Dependence of the density of states near the Fermi level of HfRhGe (P-62m) on biaxial strain in the (0001) plane

For HfRhGe (P-62m), the biaxial strain in the (0001) plane is adjusted until the calculated density of states near the Fermi level lies within 0.010 states/eV per atom of 0.482 states/eV per atom. All runs use r2SCAN in VASP. The set of permitted settings is restricted to -2, -1, 0, +1 and +2 %.

Starting at 0 %, the result is 0.576 states/eV per atom. The value exceeds the target, and the direction of the dependence is not yet known. A second run at +1 % gives 0.629 states/eV per atom. From the last two runs a linear estimate gives about -1.8 %, so the next run is at -2 %, the nearest setting to it. It returns 0.488 states/eV per atom. The deviation from 0.482 states/eV per atom is within the tolerance. The search is complete after three runs.